This search runs through 10 crystals with the zinc-blende structure, one calculation at a time, until one has a density of states near the Fermi level of 0.451 states/eV per atom, within 0.030 states/eV per atom. All calculations use rSCAN in GPAW.

The table below gives the volume per atom for each candidate, taken from earlier calculations.

```json
[
  {"candidate": "BiSb", "volume per atom (Å³)": 44.89},
  {"candidate": "PtGe", "volume per atom (Å³)": 21.55},
  {"candidate": "CoSi", "volume per atom (Å³)": 16.19},
  {"candidate": "GaBi", "volume per atom (Å³)": 31.98},
  {"candidate": "GePb", "volume per atom (Å³)": 31.87},
  {"candidate": "NiO", "volume per atom (Å³)": 10.95},
  {"candidate": "WN", "volume per atom (Å³)": 12.42},
  {"candidate": "GaGe", "volume per atom (Å³)": 23.47},
  {"candidate": "GeSn", "volume per atom (Å³)": 28.67},
  {"candidate": "InGe", "volume per atom (Å³)": 28.87}
]
```

The choice of candidates is guided by what earlier results show for crystals with the zinc-blende structure: a larger volume per atom usually comes with a lower density of states near the Fermi level.

Starting with WN, we find a density of states near the Fermi level of 0.872 states/eV per atom. The result is above the target. Turning to a crystal with a larger volume per atom, we pick GeSn (28.67 Å³) and get 0.014 states/eV per atom. A linear estimate from the two latest results suggests a volume per atom of roughly 20.39 Å³. Among those not yet tried, PtGe is nearest, with 21.55 Å³. Its result is 0.409 states/eV per atom. The last result lies below the target, which calls for a smaller volume per atom. The candidate CoSi, at 16.19 Å³, yields 0.465 states/eV per atom. That result lies within the tolerance, which makes this crystal the one being sought. The search ends after four runs.